## Finding a mean nearest-neighbour distance match among crystals that contain tin

This search looks for a crystal among 13 crystals that contain tin whose mean nearest-neighbour distance comes to 2.636 Å, to within 0.030 Å. Each is calculated in turn with PET-OMat-S+D3(BJ) in UPET 0.3.1. Candidates with their known mean atomic mass:

```
candidate     structure  mean atomic mass (u)
AlInSn2O6            R3                    48
CdCu2SnSe4        I-42m                    84
Si7SnC8              Cm                    26
Cd5SnSeS5            Cm                    77
Sn2Se6C            C222                    80
Cd2GeSnP4           I-4                    68
Sn3Se5S            P31m                    87
Cs4Sn3PbBr12      Im-3m                   103
Mg2ZnSnO4          I4mm                    37
HfSnCl8              P2                    58
Zr2Sn3Se5S5        P3m1                    73
Sn2SeS3          Pmc2_1                    69
Si3Ge2SnN8           Pm                    33
```

The choice follows a trend seen before in crystals that contain tin. A higher mean atomic mass there mostly means a larger mean nearest-neighbour distance.

Starting point Sn2SeS3, result 2.605 Å. This lies below the target. A crystal with a higher mean atomic mass is tried next: Zr2Sn3Se5S5, at 73 u. The result is 2.632 Å. The result is close enough to 2.636 Å, so this crystal is the one. Search finished.